Selection of a crystal by mean nearest-neighbour distance from crystals that contain zirconium

Among 16 crystals that contain zirconium, one with a mean nearest-neighbour distance of 2.728 Å, within 0.040 Å, is sought. The mean nearest-neighbour distance is calculated for one candidate after another with MACE-MPA-0 in MACE 0.3.16. Known values of the mean atomic mass are given for all candidates in the following table.

| candidate | structure | mean atomic mass (u) |
|---|---|---|
| Zr2TaNbO8 | P-4m2 | 49 |
| ZrSi4GeN8 | I-4 | 28 |
| ZrMnB2O6 | R-3 | 26 |
| BaZrAl4SiGe3 | Pm | 58 |
| Zr2NbSiC4 | P3m1 | 44 |
| Zr5CuPb3 | P6_3/mcm | 127 |
| Zr4MnAl7 | Amm2 | 51 |
| Zr2TiSiO8 | I-4m2 | 32 |
| ZrV2N3 | Immm | 39 |
| Y2ZrCdO6 | P2_1/c | 48 |
| Zr2TiNb2N5 | R-3m | 49 |
| ZrTiNbO6 | P3m1 | 36 |
| Zr2Ge2TeO | P4mm | 79 |
| ZrSnSe4 | Imma | 88 |
| Ba3Zr2HfO9 | P4/mmm | 61 |
| ZrTi6TaSi8 | Pmm2 | 49 |

It is known from earlier results for crystals that contain zirconium that the mean nearest-neighbour distance is mostly larger when the mean atomic mass is higher. The search is directed accordingly. Y2ZrCdO6 is calculated first and yields 2.171 Å. As the value is too low, Zr2Ge2TeO is calculated next, its mean atomic mass being higher at 79 u. The result is 2.632 Å. A mean atomic mass of about 85 u is estimated for the target by a straight line through the last two points. ZrSnSe4, with 88 u, comes nearest and yields 2.734 Å. This crystal is therefore the one sought, and the search is ended.